Candidates from crystals of space group R-3m that contain carbon for a given mean nearest-neighbour distance

Goal: among 12 crystals of space group R-3m that contain carbon, find one with a mean nearest-neighbour distance of 1.78 Å (tolerance 0.03 Å). Each candidate is calculated separately in VASP at the optB86b-vdW level.

Already available for all candidates is the mean atomic mass:

| candidate | mean atomic mass (u) |
|---|---|
| CdCN2 | 38.1 |
| Hf2GaC | 109.7 |
| V2GaC | 45.9 |
| ZrVC2 | 41.5 |
| ZrHfC2 | 73.4 |
| GeC | 42.3 |
| ZrNbC2 | 52.0 |
| ZrTiC2 | 40.8 |
| Nb2GaC | 66.9 |
| C | 12.0 |
| ZrTaC2 | 74.0 |
| Ti2GaC | 44.4 |

Among crystals of space group R-3m that contain carbon, a higher mean atomic mass mostly goes with a larger mean nearest-neighbour distance, according to earlier results. The choice follows this. Beginning with ZrTaC2 gives 2.27 Å. To bring the value down, CdCN2 is chosen (mean atomic mass 38.1 u, lower). Result: 1.52 Å. Drawing a straight line through the two latest points gives a mean atomic mass of roughly 50.5 u. ZrNbC2, with 52.0 u, is nearest and yields 2.28 Å. On a linear estimate, the required mean atomic mass is about 42.9 u. The nearest remaining crystal, GeC with 42.3 u, gives 1.79 Å. Match found. The search ends with this crystal.